This search goes through 11 crystals of space group P3m1 that contain carbon to find one with an elastic constant C11 of 422.2 GPa, within 7.0 GPa. Candidates are calculated one by one with PBEsol, using Quantum ESPRESSO. Before choosing, we collect what is already known. Earlier calculations provide the formation energy for each candidate:

<table>
<tr><th>candidate</th><th>formation energy (eV/atom)</th></tr>
<tr><td>SiSnC2</td><td>0.41</td></tr>
<tr><td>TiSi3C4</td><td>-0.17</td></tr>
<tr><td>TaNbC</td><td>-0.61</td></tr>
<tr><td>InSiCN</td><td>-0.12</td></tr>
<tr><td>WSi3C4</td><td>0.03</td></tr>
<tr><td>TaWC</td><td>-0.39</td></tr>
<tr><td>Si4SnC5</td><td>0.04</td></tr>
<tr><td>MoSi3C4</td><td>0.01</td></tr>
<tr><td>Si3PbC4</td><td>0.35</td></tr>
<tr><td>ZrGeC2</td><td>0.25</td></tr>
<tr><td>TiWC</td><td>-0.52</td></tr>
</table>

Earlier results for crystals of space group P3m1 that contain carbon show that those with a higher formation energy mostly have a lower elastic constant C11. This rule guides the choice of the next candidate.

The first calculation is for ZrGeC2 and gives 252.4 GPa. The value is short of the target, so a crystal with a lower formation energy comes next. For TaWC, with -0.39 eV/atom, the result is 547.0 GPa. Linear estimate: a formation energy of about -0.12 eV/atom. Nearest candidate left: InSiCN, with -0.12 eV/atom. Result: 312.7 GPa. Linear estimate from the last two results: formation energy about -0.25 eV/atom. The nearest remaining candidate, TiSi3C4 at -0.17 eV/atom, gives 415.2 GPa. This crystal meets the target of 422.2 GPa within the tolerance. The search ends here, after four runs.